Selection by maximum zone-centre phonon frequency without LO shift among crystals that contain chlorine

Of 11 crystals that contain chlorine, the one whose maximum zone-centre phonon frequency without LO shift equals 266.5 cm⁻¹ to within 8.0 cm⁻¹ is to be identified. Calculations are done singly, with LDA using VASP. The volume per atom of each candidate is known from earlier calculations and is listed below.

| candidate | structure | volume per atom (Å³) |
|---|---|---|
| CsCdCl3 | cubic perovskite | 26.96 |
| Ba2NCl | R-3m | 25.83 |
| CaClF | P4/nmm | 15.86 |
| LiCdCl3 | cubic perovskite | 25.83 |
| NaICl2 | R-3m | 27.28 |
| CaCl2 | fluorite | 23.18 |
| KPbIBrCl | Pmmm | 39.39 |
| Li6CdCl8 | Fm-3m | 16.97 |
| PbClF | half-Heusler | 21.92 |
| YClO | P4/nmm | 15.83 |
| Li5Br2Cl3 | R-3m | 16.70 |

For crystals that contain chlorine, previous results indicate that the maximum zone-centre phonon frequency without LO shift is mostly lower when the volume per atom is larger. This is used to order the candidates.

The first calculation, for YClO, yielded 537.0 cm⁻¹. Too high. Following the rule of thumb, KPbIBrCl was chosen next for its larger volume per atom of 39.39 Å³, and it gave 169.2 cm⁻¹. Too low. Following the rule of thumb, NaICl2 was chosen next for its smaller volume per atom of 27.28 Å³, and it gave 262.6 cm⁻¹. This identifies the crystal in question, and no further candidates were examined.